Screening crystals that contain tin by elastic constant C44

Goal: an elastic constant C44 of 43 GPa, within 3 GPa, among 15 crystals that contain tin. Candidates are calculated singly with SevenNet-l3i5 in SevenNet 0.13.0. The volume per atom of every candidate is already known from earlier calculations. The table lists these values.

| candidate | structure | volume per atom (Å³) |
|---|---|---|
| HfSnO4 | P-42_1m | 12.688 |
| Nb3SnPb2O9 | P4/mmm | 13.887 |
| Ca6SiSnO2 | P4/mmm | 21.894 |
| Ni2AuSn | Heusler | 14.862 |
| SnSiO4 | F-43m | 22.761 |
| Si5GeSnC5 | P3m1 | 12.786 |
| Si5SnPbC5 | P3m1 | 13.745 |
| Ba3HfSn2O9 | P4/mmm | 14.736 |
| SiSn | wurtzite | 28.222 |
| AgPd2Sn | R3m | 17.374 |
| Pt3Sn | Cu3Au type | 16.793 |
| Sc2CdSnO6 | P-6m2 | 13.610 |
| Mg2GeSnO6 | R3 | 10.736 |
| Si3GeSn2C4 | R3m | 14.646 |
| Si2Sn3C | I-4m2 | 23.362 |

Earlier results for crystals that contain tin show that those with a larger volume per atom mostly have a lower elastic constant C44. This guides the choice of the next candidate.

The calculation for Si5GeSnC5, the first candidate, gives 63 GPa.

Above the target: the next choice is Pt3Sn, with a larger volume per atom of 16.793 Å³, giving 44 GPa.

The match is within the tolerance, so the search over crystals is complete.